The target is a band gap of 0.36 eV for GeSnTeS (Cm), within 0.01 eV. The setting to vary is the strain along [010] under uniaxial stress. Each run uses PBE in VASP 6.6.1. We can run the calculation at -3, -2, -1 and 0 % only.

First run: 0 %. Result: 0.46 eV. The first value was too high, and it came from an end setting. Only one direction is open. The next run uses -1 % and gives 0.43 eV. The last two runs give a straight line. It reaches the target at about -3.3 %. We run at -3 %, the nearest setting, and get 0.31 eV. Draw a straight line through the last two results. It meets the target near -2.2 %. So the next run is at -2 %, which gives 0.38 eV. No setting meets the target. The settings -3 % and -2 % are neighbours, and 0.36 eV lies between their results. Neither is close enough. The nearest is -2 %, which gives 0.38 eV. Linear interpolation puts the target at about -2.3 %.